Finding a crystal with a wanted surface energy among films with (010) faces

Among 8 films with (010) faces, which reaches a surface energy of 0.738 J/m² to within 0.020 J/m²? Calculations with UPET 0.3.1 at the PET-MAD-S 1.6+D3(BJ) level, one crystal at a time, decide it. Below are the mean nearest-neighbour distances of the candidates, as found in earlier calculations.

| candidate | crystal structure | film | mean nearest-neighbour distance (Å) |
|---|---|---|---|
| CaF2(010) | Pnma | 5.5 Å | 2.2031 |
| ZnCdSb3I(010) | Cc | 15.0 Å | 2.7316 |
| Zn4TeSeS2(010) | Cm | 10.1 Å | 2.3448 |
| LaNbO4(010) | C2/c | 5.7 Å | 1.9287 |
| Al2In2BAs5(010) | Cm | 7.9 Å | 2.3231 |
| Lu2YN3(010) | Immm | 9.6 Å | 2.3118 |
| Ba2LaNbO6(010) | C2/m | 12.3 Å | 2.1540 |
| Al2Ga2InAs5(010) | Cm | 6.2 Å | 2.4505 |

The choice is guided by earlier results for films with (010) faces: where the mean nearest-neighbour distance is larger, the surface energy is mostly lower.

The first candidate is Ba2LaNbO6(010), with a surface energy of 1.297 J/m². Above the target, hence Al2Ga2InAs5(010) next, whose mean nearest-neighbour distance of 2.4505 Å is larger. Result: 0.900 J/m². Too high. Next is ZnCdSb3I(010), with the larger mean nearest-neighbour distance of 2.7316 Å, giving 0.725 J/m². The target, 0.738 J/m², is met within tolerance, so the search ends with this crystal after three runs.